Finding a suitable Fermi velocity among crystals that contain scandium

We have 9 crystals that contain scandium and want one with a Fermi velocity of 6.333 ×10⁵ m/s, within 0.100 ×10⁵ m/s. The Fermi velocity is calculated for one candidate at a time, with r2SCAN using VASP. Before these calculations, the structures had been relaxed with another method, PBE. For each candidate we already know the mean atomic mass, as the following table shows.

\begin{tabular}{lrr}
\hline
candidate & structure & mean atomic mass (u) \\
\hline
ScPt3 & Cu3Au type & 157.55 \\
ScZn2Au & Heusler & 93.17 \\
YSc & R-3m & 66.93 \\
ScNbH2 & Pmmm & 34.97 \\
ScNbTe2 & P-3m1 & 98.27 \\
ScVH2 & Pmmm & 24.48 \\
ScRu & CsCl type & 73.01 \\
Sc2AlGa & Cmmm & 46.65 \\
ScTaH2 & Pmmm & 56.98 \\
\hline
\end{tabular}

The choice is guided by earlier results for crystals that contain scandium. In these, a higher mean atomic mass mostly comes with a higher Fermi velocity. We begin with ScTaH2. Its Fermi velocity comes out as 3.944 ×10⁵ m/s. As the value falls short of the target, a crystal with a higher mean atomic mass is chosen next. This is ScZn2Au, at 93.17 u, and the result is 6.893 ×10⁵ m/s. Too high. ScRu, with a lower mean atomic mass of 73.01 u, comes next. It yields 5.582 ×10⁵ m/s. After three runs, it is worth taking stock. The rule behind the search, together with the values computed so far, places the wanted mean atomic mass between 73.01 u and 93.17 u. None of the candidates left to try has a value in that interval, so the search stops at this point. Of the crystals computed, ScZn2Au came closest, at 6.893 ×10⁵ m/s.